Suppose we need a crystal with a band gap of 1.307 eV, within 0.200 eV, from a set of 15 crystals that contain sodium. Calculations with PBEsol in GPAW 26.7.0 are done for one candidate after another. Before these calculations, all structures were relaxed with PBE. Below we list the mean atomic mass of all candidates, which is already known.

```
candidate   structure  mean atomic mass (u)
Na5LiF6         P-3m1                 19.66
NaLiO        P6_3/mmc                 15.31
BaNaZrBiO6     P4/nmm                 55.65
NaFeNiAs2       I-4m2                 57.47
NaNbO3            R3c                 32.78
Na2TaNbO6         R-3                 41.58
Na4ZrCO6           C2                 24.27
KNaPbP2         P-4m2                 66.25
KNaPdF4          Fmm2                 34.93
NaLiAs2F12       R-3m                 25.48
KNaP2O6            R3                 22.00
NaSr2CBr         P4mm                 58.03
NaLiMn2Se4         Pm                 56.96
NaLiC2           Imm2                 13.49
Na2LiBi3S6       P2/m                 72.68
```

Since earlier results for crystals that contain sodium show that a higher mean atomic mass mostly goes with a smaller band gap, this trend serves as a guide in the search.

1. The search opens with NaLiMn2Se4, whose band gap is 0.000 eV.
2. Since the result is too low, we move to Na2TaNbO6, whose mean atomic mass of 41.58 u is lower. Its result is 2.197 eV.
3. This is too high, so we turn to a crystal with a higher mean atomic mass: BaNaZrBiO6, with 55.65 u. It gives 1.248 eV.

This is the crystal that was sought, so the search ends here.